For SrTi2PbO6 (P4/mmm), the pressure is sought at which the lattice parameter a comes to 3.863 Å (within 0.004 Å). Calculations with r2SCAN in the unnamed code were used for this. Only a fixed set of settings can be used for the runs, namely 0, 3, 6, 9 and 12 GPa.

Starting at 12 GPa, the result is 3.848 Å.

The value so far is too low. Since pressure usually shortens the lattice parameters, the next run uses 9 GPa, which gives 3.864 Å. With this, the tolerance is satisfied and the search was stopped.